A screen of crystals that contain scandium for a desired band gap

This section seeks, among 14 crystals that contain scandium, a crystal whose band gap equals 3.370 eV to within 0.300 eV, with each candidate calculated in turn using optB86b-vdW as implemented in VASP 6.6.1. The geometries were not relaxed anew here, but taken from an earlier relaxation with r2SCAN.

Already known for each candidate is the mean atomic mass, which the following table lists.

```
candidate,mean atomic mass (u)
ScInN2 (Cm),46.95
ScAuGe (P6_3mc),104.85
Rb2KScF6 (I4/m),36.90
ScNbO4 (P2/c),33.64
ScIn3O6 (Cm),48.54
ScAgSn (P-62m),90.51
ScGa3O6 (Cm),35.01
ScAlGa2N4 (P3m1),33.43
Sc3Al3Ga2B4N12 (P3),23.61
Sc3S2 (R-3m),39.80
Sc3Al3Ga5BN12 (P31m),30.97
ScAlO3 (Imma),23.99
ScOF (P2_1/c),26.65
Rb2NaScF6 (Fm-3m),35.29
```

The choice of candidates is guided by earlier results for crystals that contain scandium, in which the band gap is mostly smaller where the mean atomic mass is higher. For the first candidate, ScInN2, the result is 1.442 eV. With the value too low, the next choice is ScOF, which has a lower mean atomic mass of 26.65 u and gives 4.491 eV. A linear estimate from the two latest results gives a mean atomic mass of about 34.11 u for the target, and ScNbO4, which at 33.64 u comes nearest among the remaining crystals, gives 3.543 eV. This crystal is therefore the one that was sought, and the search ends here.